### Finding the share of Ru replaced by Co that gives TiNbRu2 (P4/mmm) a chosen maximum atomic spin moment

At which share of Ru replaced by Co does the maximum atomic spin moment of TiNbRu2 (P4/mmm) come to 1.258 μB, within 0.010 μB? Calculations with WC in SIESTA answer this. All calculations start from structures that had already been relaxed with PBEsol. Runs are available only at the following settings: 25, 50, 75 and 100 %.

A first run at 75 % yields 1.190 μB.

Since the result lies below the target and one run says nothing about the trend, a second run is made at 25 %. It yields 1.397 μB.

A linear estimate based on the last two runs suggests 59 %. Since 50 % is the nearest setting available, that is where the next run goes. It gives 1.259 μB.

This is close enough to 1.258 μB, so no further runs are needed.